The aim here is a lattice parameter a of 3.960 Å for Au2Bi2PNCl2 (R3m), to within 0.006 Å, by adjusting the pressure. Each trial is a calculation with rVV10 in the unnamed code. Only the following settings can be computed: 0, 1.5, 3 and 4.5 GPa.

We begin at 4.5 GPa, which gives 3.882 Å.
With the current result too low, physics offers a clear hint: pressure usually shortens the lattice parameters. Following that hint, the search moves to 3 GPa, which gives 3.917 Å.
Following a straight line through the latest two runs leads to roughly 1.2 GPa. At 1.5 GPa, the closest setting, the value is 3.956 Å.
This result is within the tolerance, which brings the search to an end.